Using VASP with PBE+D3(BJ), a series of runs is made to locate the pressure at which the lattice parameter c of In3Sb2N (Immm) matches 14.612 Å to within 0.040 Å. Calculations can be run only at the following settings: 0, 1.5, 3 and 4.5 GPa.

The first run, at 0 GPa, gives 15.400 Å. The value so far is too high. Since pressure usually shortens the lattice parameters, the next setting lies on the side this indicates, and 3 GPa gives 14.770 Å. The last step went the right way but not far enough, so the next run is at 4.5 GPa, further on. It gives 14.599 Å. The result is within tolerance, which concludes the search. An interpolation between runs places the exact value of 14.612 Å at around 4.39 GPa.

All runs discussed in this section are collected in the table below, in chronological order.

```json
[
  {"pressure (GPa)": 0, "c (Å)": 15.400},
  {"pressure (GPa)": 3, "c (Å)": 14.770},
  {"pressure (GPa)": 4.5, "c (Å)": 14.599}
]
```